Finding the biaxial strain in the (001) plane at which NaLiPd6 (C2/m) has a desired in-plane stress

Using VASP 6.6.1 with PBEsol, we searched for the biaxial strain in the (001) plane that brought the in-plane stress of NaLiPd6 (C2/m) to −1.59 GPa, within a tolerance of 0.30 GPa. Only the settings -2, -1, +1 and +2 % were available for the calculations.

At +1 %, the initial run resulted in 1.42 GPa. It is known that more stretching needs more tensile stress. As the current value was too high, −1 % was tried next and yielded −1.60 GPa. With this value within the tolerance, the search ended.